# Worked example: the biaxial strain in the (100) plane at which K2BaSnO4 (C2/m) reaches a given density

Here the biaxial strain in the (100) plane is varied until the density of K2BaSnO4 (C2/m) lies within 0.010 g/cm³ of 4.646 g/cm³. Every run uses PBEsol and the program GPAW 26.7.0. Only the settings 0, +1.2, +2.4 and +3.6 % can be computed. Intermediate values are not available.

At 0 % the calculation gives 4.827 g/cm³.
Our value is too high at this stage. Since stretching a crystal usually lowers its density, the next setting to try is +1.2 %, and it gives 4.737 g/cm³.
A linear estimate from the last two runs puts the target at roughly +2.4 %. The nearest setting we can use is +2.4 %, and there the result is 4.651 g/cm³.
This meets the target of 4.646 g/cm³ within the tolerance, and the search ends after three runs.